We calculate the mean nearest-neighbour distance of 12 crystals of space group P4/mmm one by one with PW91 in SIESTA until one reaches 3.002 Å within 0.040 Å.

Each candidate comes with a known mean atomic mass, listed below.

```
candidate   mean atomic mass (u)
Sr2TiNbSe6                  79.0
Sr2TiNbS6                   50.8
NbRu6Mo                     99.4
CdHg3Te3Se                 147.0
Sr2TiNbO6                   41.2
BaCaTi2O6                   36.9
Sr2MnFeO6                   38.2
TiCu                        55.7
Ba2HfPbO6                   75.6
TaNbC2                      74.5
BaAl2PbO6                   49.4
InAu                       155.9
```

The search relies on earlier results for crystals of space group P4/mmm, in which a higher mean atomic mass mostly comes with a larger mean nearest-neighbour distance.

The search begins with TiCu. Its mean nearest-neighbour distance is 2.719 Å.

The last value lies below the target, so the next candidate needs a higher mean atomic mass. We choose Sr2TiNbSe6 (79.0 u), which gives 2.726 Å.

Too low. We therefore turn to NbRu6Mo, whose mean atomic mass is higher at 99.4 u, and obtain 2.722 Å.

For NbRu6Mo, the value moves the wrong way despite its mean atomic mass. So mean atomic mass is not the only factor, and the search continues. We are below the target and move to a higher mean atomic mass: CdHg3Te3Se, at 147.0 u, yields 3.016 Å.

This crystal meets the criterion, and the search closes.